We looked for the pressure at which Rh (fcc) has a density of states near the Fermi level of 1.228 states/eV per atom, to within 0.005 states/eV per atom, using PBEsol in the unnamed plane-wave code. Runs were only possible at 0, 5, 10 and 15 GPa.

At 0 GPa, the first calculation gave 1.263 states/eV per atom. After the first run at the end of the range gave too high a value, the only settings left were on one side of it. We ran 10 GPa next. The result was 1.194 states/eV per atom. From a linear estimate through the last two runs, the target lay at about 5.1 GPa. We ran the nearest available setting, 5 GPa, and got 1.227 states/eV per atom. This was close enough to 1.228 states/eV per atom, which ended the search after three runs.

The runs described above are collected in the following table, in the order they were made.

| pressure (GPa) | DOS within 0.2 eV of the Fermi level (states/eV per atom) |
|---|---|
| 0 | 1.263 |
| 10 | 1.194 |
| 5 | 1.227 |